We want a crystal with a minimum direct gap of 1.331 eV, within 0.090 eV, from a list of 15 crystals that contain selenium. Method: MS2, program: GPAW, one candidate per run. Structures come from an earlier relaxation with r2SCAN. Here is the mean atomic mass for every candidate, known before the search:

\begin{tabular}{lrr}
\hline
candidate & structure & mean atomic mass (u) \\
\hline
FeSe2 & Pnnm & 71.26 \\
Zn3TeSeS & P3m1 & 72.46 \\
Cu2AgPSe4 & I-42m & 72.73 \\
Cd5Hg3SeS7 & P3m1 & 91.70 \\
Al2TeSe4 & I4/m & 71.06 \\
ZnAlAsSe & R3m & 61.56 \\
ZnGaCuSe3 & Cm & 72.59 \\
LiInSe2 & I4\_1/amd & 69.93 \\
AlHgAsSe & R3m & 95.37 \\
TlSe & I4/mcm & 141.68 \\
LiGaSe2 & I-42d & 58.65 \\
MgHgSe2 & P3m1 & 95.71 \\
Cd4TeSeS2 & Cm & 90.04 \\
KPH2SeO3 & Cm & 24.88 \\
K5LiSe3 & P-62m & 48.82 \\
\hline
\end{tabular}

The choice is guided by earlier results for crystals that contain selenium, where a higher mean atomic mass mostly came with a smaller minimum direct gap.

The first run is Cu2AgPSe4, giving 0.525 eV.

Below target. Next is LiGaSe2, with a lower mean atomic mass (58.65 u). Result: 2.692 eV.

From a straight line through the last two results, we'd want a mean atomic mass near 67.49 u. LiInSe2 comes nearest (69.93 u) and gives 1.363 eV.

That matches 1.331 eV within the tolerance, so this is our crystal.